### Crystals that contain boron: locating a target effective hole mass

Given 15 crystals that contain boron, we look for one whose effective hole mass equals 0.65 mₑ within 0.10 mₑ, calculating candidates one by one with r2SCAN in VASP.

For each candidate, the band gap from earlier calculations is:

```
candidate     structure  band gap (eV)
AlBAs2       I2_12_12_1            1.2
In3BN4               Pm            0.5
KBe2BO3F2           R32            7.0
Al2B3As2P3         Imm2            0.5
AlInB2P4           Amm2            0.7
AlBO3              R-3c            6.9
GaB2PN2            P3m1            1.0
Al3GaB2N6          P3m1            4.1
GaBAs2            P-4m2            0.8
B3AsO6               C2            5.1
InBN2              P3m1            1.2
Ca3BBr3N2           R32            3.7
AlB2AsP2          I-4m2            0.9
AlBN2              R-3m            3.1
BAs         zinc blende            1.4
```

In earlier results for crystals that contain boron, crystals with a larger band gap mostly have a larger effective hole mass. This rule, which applies to crystals that contain boron, directs the search. For Al3GaB2N6, the first candidate, the calculation gives 0.80 mₑ. This result is too high. A crystal with a smaller band gap is tried next. That is Ca3BBr3N2, with a band gap of 3.7 eV. It gives 3.08 mₑ. The result for Ca3BBr3N2 moved away from the target, against the rule of thumb. The band gap is therefore not the only factor. The search continues. Since the value is too high, the next choice is Al2B3As2P3, with a smaller band gap of 0.5 eV. The result is 0.28 mₑ. A linear estimate based on the last two runs points to a band gap of about 0.9 eV. AlB2AsP2, at 0.9 eV, is the nearest remaining choice and gives 0.29 mₑ. The result falls short of the target. We therefore choose BAs, whose band gap is larger (1.4 eV), and obtain 0.22 mₑ. Contrary to the expected trend, BAs lies further from the target. The band gap alone does not decide the outcome, and we proceed. As the value fell short of the target, the next candidate was AlBN2, whose band gap was larger at 3.1 eV. The result was 0.66 mₑ. The condition is satisfied, and the search is complete after six runs.